The share of Al replaced by Ga is sought at which Al3InO6 (R3) has a Young's modulus of 254.74 GPa, with a tolerance of 4.00 GPa. Calculations with r2SCAN in the unnamed code decide the question. Only the settings 0, 33.3, 66.7 and 100 % can be computed.

The first run, at 33.3 %, gives 295.85 GPa.
Too high. With one point the direction is undetermined, so the next run is at 0 %: 314.11 GPa.
The last step having gone the wrong way, the next run is placed on the other side, at 100 %, where the result is 234.93 GPa.
A straight line through the last two runs reaches the target at about 75 %. The nearest available setting is 66.7 %, which gives 252.32 GPa.
The tolerance is met, and no further runs are needed. The search took four runs.